Here the aim is to adjust the biaxial strain in the (001) plane until the volume per atom of Mn6GaInC2 (P4/mmm) comes within 0.05 Å³ of 12.07 Å³. Each run is a calculation with MACE-MPA-0 in MACE. The available settings are limited to -3, -1.5, 0, +1.5 and +3 %, and the answer must be sought among these.

To begin with, we try +3 %, and the result is 12.56 Å³. The value so far is too high. We know that stretching a crystal usually gives it more volume, so the next setting to try is 0 %. It gives 12.08 Å³. With this result the target is met within the tolerance. In total the search required two runs.